We search among 12 crystals that contain zirconium for one whose density equals 5.80 g/cm³ to within 0.20 g/cm³. Each candidate is calculated in turn, using PET-OMat-S in UPET 0.3.1. We already have the mean atomic mass for all candidates, and it is listed below.

| candidate | structure | mean atomic mass (u) |
|---|---|---|
| ZrHfN2 | P4/mmm | 74 |
| ZrHfMo2N4 | P-6m2 | 65 |
| ZrWMoN3 | Imm2 | 69 |
| Ca2ZrFeO6 | Fm-3m | 32 |
| ZrN | zinc blende | 53 |
| ZrSi3O8 | Cmmm | 25 |
| ZrHfRu3N5 | Imm2 | 64 |
| ZrHfCo4Si4 | P4/mmm | 62 |
| ZrHfTiN3 | C2/m | 60 |
| ZrIr6Si3Ge3 | P-6m2 | 119 |
| Zr2CuAgSi4 | P-4m2 | 58 |
| Zr2InCoNi | Cmmm | 83 |

Among crystals that contain zirconium, a higher mean atomic mass has mostly gone together with a higher density in earlier results, and the search uses this to decide which candidate to try. The search begins with ZrHfMo2N4, which yields 9.74 g/cm³. Since the value lies above the target, we turn to a crystal with a lower mean atomic mass, namely Ca2ZrFeO6 with 32 u, and obtain 4.27 g/cm³. The result falls short of the target. We therefore choose ZrN, with its higher mean atomic mass of 53 u, and the calculation gives 5.69 g/cm³. The calculation for ZrN gives 5.69 g/cm³, which meets the target of 5.80 g/cm³. In total, three runs were needed.